### Which of the crystals that contain molybdenum reaches a chosen maximum zone-centre phonon frequency without LO shift

This section searches 11 crystals that contain molybdenum for a maximum zone-centre phonon frequency without LO shift of 292 cm⁻¹, with a tolerance of 20 cm⁻¹. We compute the maximum zone-centre phonon frequency without LO shift of one candidate after another with PBEsol in the unnamed code. The starting point is the volume per atom of each candidate, which earlier calculations supply as follows.

| candidate | structure | volume per atom (Å³) |
|---|---|---|
| AlWMoC | P3m1 | 12.915 |
| TiAl4Mo | Amm2 | 15.156 |
| AgIrWMo | Pmm2 | 15.079 |
| AgMo | CsCl type | 16.020 |
| MoSiC2 | R3m | 11.471 |
| TaWMo2 | Cmm2 | 15.917 |
| TaMo3C4 | Pm-3m | 10.363 |
| Ru2Mo3N5 | P-6m2 | 10.015 |
| NbMoN | P3m1 | 12.748 |
| W5Mo3 | R32 | 15.811 |
| TaMo2N3 | R32 | 10.152 |

The choice of the next candidate follows a trend seen in earlier results for crystals that contain molybdenum: a larger volume per atom mostly comes with a lower maximum zone-centre phonon frequency without LO shift.

A first calculation, for TaWMo2, returns 251 cm⁻¹. Since the result falls short of the target, the next candidate has a smaller volume per atom. We take TiAl4Mo (15.156 Å³) and find 380 cm⁻¹. Drawing a straight line through the two latest results, we expect the target at a volume per atom of roughly 15.675 Å³. W5Mo3, with 15.811 Å³, lies nearest among the rest. It yields 278 cm⁻¹. Here the result agrees with the target of 292 cm⁻¹, which identifies this crystal as the one sought.